The question is which of 17 crystals of 5 elements has a formation energy of -0.55 eV/atom, within 0.10 eV/atom. I calculate the formation energy with PBEsol in Quantum ESPRESSO, one candidate at a time.

The volume per atom of each candidate is known from earlier calculations and appears in the table below.

| candidate | volume per atom (Å³) |
|---|---|
| LaYTaNbO8 (C2) | 12.80 |
| TiNbVWO8 (Pmmm) | 10.71 |
| MgAu2SiSe3S (Cm) | 23.10 |
| Sc2TaNbFe2Ru2 (Pma2) | 14.90 |
| SrHfTiPbO6 (Pmmm) | 12.82 |
| ZrHfTiRuN4 (Pm) | 10.46 |
| Cs3Zr3Cu2AuN6 (C222) | 19.93 |
| Li3AlGa2S5O (Cm) | 15.00 |
| BaSrZn2S2O2 (Amm2) | 18.04 |
| Ba2Fe2S2OF2 (I4/mmm) | 17.32 |
| AlIn4SbAs2P2 (C2) | 26.86 |
| SrMgHfTiO6 (F-43m) | 12.35 |
| KLiTaNbO6 (R3) | 12.36 |
| CsKZnS2O6 (R3m) | 15.25 |
| CoNi2PtSi2Ge2 (Pm) | 13.11 |
| BaSrH3NO6 (P-6) | 11.99 |
| LiTaNbAgO6 (R3) | 11.45 |

I let earlier results for crystals of 5 elements guide the choice. In those, the formation energy is mostly higher where the volume per atom is larger.

The first candidate is BaSrZn2S2O2, with a formation energy of -1.85 eV/atom. That is too low, so I take a crystal with a larger volume per atom next: MgAu2SiSe3S, whose volume per atom is 23.10 Å³. It gives -0.39 eV/atom. Since the result lies above the target, I pick Cs3Zr3Cu2AuN6, whose volume per atom is smaller at 19.93 Å³. It gives -0.55 eV/atom. It falls within the tolerance, so this crystal is the one, found after three runs.